Which of 10 crystals of space group Immm has a Debye temperature of 531.4 K within 10.0 K is determined by PBEsol calculations in the unnamed code, one candidate at a time.

The candidates, with their known mean atomic mass:

<table>
<tr><th>candidate</th><th>mean atomic mass (u)</th></tr>
<tr><td>Lu2WMoO8</td><td>63.1</td></tr>
<tr><td>VPd2</td><td>87.9</td></tr>
<tr><td>La5As4P</td><td>102.5</td></tr>
<tr><td>HfVSn2O8</td><td>49.6</td></tr>
<tr><td>K5NaMnCl8</td><td>37.1</td></tr>
<tr><td>Sc2GaN3</td><td>33.6</td></tr>
<tr><td>Y2TaP3O</td><td>66.8</td></tr>
<tr><td>VNi2</td><td>56.1</td></tr>
<tr><td>VPt2</td><td>147.0</td></tr>
<tr><td>Sc2AlSi2</td><td>34.6</td></tr>
</table>

The choice is guided by earlier results for crystals of space group Immm: where the mean atomic mass is higher, the Debye temperature is mostly lower. We start with VPd2, which gives 410.8 K. Too low, so we move to a lower mean atomic mass: VNi2, with 56.1 u, gives 512.2 K. A straight line through the last two results puts the target at a mean atomic mass of about 50.1 u. Of those left, HfVSn2O8 comes nearest (49.6 u) and gives 531.5 K. This crystal satisfies the target within tolerance and is the one sought.